Matching a required formation energy within a set of crystals that contain aluminium

This record covers a search among 11 crystals that contain aluminium for a formation energy of -0.40 eV/atom within 0.03 eV/atom. The formation energy of each candidate was calculated individually, using PET-OMat-S in UPET.

The volume per atom of each candidate was already known from earlier calculations and is listed below.

```
candidate     structure  volume per atom (Å³)
AlGa3Sb4            R3m                  30.1
Al3NiCuPt          P4mm                  13.4
AlB3AsN3             Cm                  10.6
CaYAl8             Cmmm                  20.7
Zr2HfAlN           Cmcm                  17.3
YAl2SiGe          P-3m1                  20.6
AlGa3InSb4As         Cm                  29.8
TiAl4W             Amm2                  15.5
EuAl4            I4/mmm                  21.3
TaAlAgRu          I-4m2                  16.0
YAl7N8           P4/mmm                   9.5
```

The candidates were ordered using a trend found in earlier results for crystals that contain aluminium: those with a larger volume per atom mostly had a higher formation energy.

The first candidate was EuAl4, with a formation energy of -0.30 eV/atom.

The value was above the target. CaYAl8 followed, with a smaller volume per atom of 20.7 Å³, and yielded -0.22 eV/atom.

For CaYAl8, the value went the wrong way despite the volume per atom. Other factors evidently played a part, and the search went on. With the result too high, the search moved to a smaller volume per atom: Zr2HfAlN (17.3 Å³), which gave -1.00 eV/atom.

Drawing a straight line through the last two points gave a volume per atom of about 19.9 Å³. YAl2SiGe, with 20.6 Å³, was nearest among those left and yielded -0.40 eV/atom.

This crystal fulfilled the target, -0.40 eV/atom, and the search ended after four runs.